Question: which biaxial strain in the (010) plane brings the density of states near the Fermi level of MnB (Cmcm) to 0.62 states/eV per atom, within 0.01 states/eV per atom? We use PBEsol calculations in VASP 6.6.1 to find out. The available settings are -1.6, -0.8, 0, +0.8 and +1.6 %. No other values can be used.

At -1.6 %, the first run gives 0.68 states/eV per atom. The result of the first run, at an end setting, is too high. This leaves settings on one side only. So -0.8 % is the next choice. It gives 0.65 states/eV per atom. We draw a straight line through the last two results. It meets the target at about 0.00 %. We run at 0 %, the closest setting we have, and get 0.62 states/eV per atom. This is close enough to 0.62 states/eV per atom. We stop after three runs.

The following table gives each run from the steps above, in the order they were made.

| strain (%) | DOS within 0.2 eV of the Fermi level (states/eV per atom) |
|---|---|
| -1.6 | 0.68 |
| -0.8 | 0.65 |
| 0 | 0.62 |